# Finding the biaxial strain in the plane normal to [001] that gives GaP (zinc blende) a chosen minimum direct gap

Our goal is a minimum direct gap of 2.53 eV for GaP (zinc blende), within 0.01 eV, and the setting we can change is the biaxial strain in the plane normal to [001]. We find it by running r2SCAN calculations in the unnamed plane-wave code. To answer this, we work with a short list of settings: -3, -2.5, -2, -1.5, -1 and 0 %. No other settings can be used for the runs.

The first run, at -2.5 %, gives 2.51 eV. The result is lower than we want, but one run cannot tell us the direction to take. We therefore make a second run at -2 %, which gives 2.48 eV.

If we draw a straight line through the last two results, it meets the target at roughly -2.83 %. We take the closest available setting, -3 %, and get 2.53 eV. Because this is within the tolerance, the search is finished after three runs.